### Among crystals that contain copper: which crystal has the Fermi velocity we need

Here we search 10 crystals that contain copper for a Fermi velocity of 1.932 ×10⁵ m/s. The tolerance is 0.200 ×10⁵ m/s. We calculate one candidate after the other with r2SCAN in the unnamed plane-wave code. The crystal structures were relaxed beforehand with a different method, PBE.

We do not need to calculate the mean atomic mass. It is known for all candidates:

```
candidate	mean atomic mass (u)
CoCu (WC type)	61.24
FeCuSO (P3m1)	41.86
CoNiCu (Fmm2)	60.39
Co2CuPd (P4mm)	71.96
InCuO2 (P3m1)	52.59
CoCu3 (Fm-3m)	62.39
CuAu (P4/mmm)	130.26
Cu2TeSe (P-6m2)	83.42
FeCuTeO (P3m1)	65.75
CuAuPtRu (Pmm2)	139.17
```

To choose, we use what earlier results show for crystals that contain copper. Those with a higher mean atomic mass mostly have a higher Fermi velocity as well.

First candidate: CoCu. Its Fermi velocity is 5.216 ×10⁵ m/s. Too high. The next candidate should have a lower mean atomic mass. We choose FeCuSO, whose mean atomic mass is 41.86 u, and get 1.996 ×10⁵ m/s. This is the crystal we were looking for.